I search 13 films with (001) faces for an ionisation energy of 7.3 eV, within 0.1 eV. Each candidate gets its own PBEsol calculation in GPAW.

The mean nearest-neighbour distance of each candidate is known from earlier calculations and appears in the table below.

| candidate | crystal structure | film | mean nearest-neighbour distance (Å) |
|---|---|---|---|
| KBrO4(001) | I4_1/a | 6.5 Å | 1.8433 |
| Ti3S2O4(001) | – | 7 Å, S at the surface | 2.0127 |
| CaSeO4(001) | I4_1/a | 11.6 Å | 1.7847 |
| SiO2(001) | P4_12_12 | 7.0 Å | 1.5941 |
| MgS(001) | rock salt | 12.9 Å | 2.5530 |
| TiGeO4(001) | P2_1/c | 4.9 Å | 1.8130 |
| ZnO(001) | rock salt | 8.5 Å | 2.1180 |
| Na3PS4(001) | I-43m | 13.8 Å | 2.3448 |
| Na4ZnCdS4(001) | I222 | 5.4 Å | 2.5743 |
| Sc2TaNbO8(001) | Immm | 6.8 Å | 1.9560 |
| YNbO4(001) | P2/c | 7.9 Å | 1.9237 |
| Hf3Si2O10(001) | – | 8 Å, Si at the surface | 1.8244 |
| PbTe(001) | rock salt | 19.3 Å | 3.0897 |

I let earlier results for films with (001) faces guide the choice. In those, the ionisation energy is mostly lower where the mean nearest-neighbour distance is larger.

First comes KBrO4(001). Its ionisation energy is 7.6 eV. The value is too high. Next is Sc2TaNbO8(001), with a larger mean nearest-neighbour distance of 1.9560 Å, and it gives 7.1 eV. A straight line through the last two results puts the target at a mean nearest-neighbour distance of about 1.9109 Å. Of the crystals left, YNbO4(001) comes nearest (1.9237 Å), and it gives 7.2 eV. This lies within the tolerance, so the search ends with this crystal after three runs.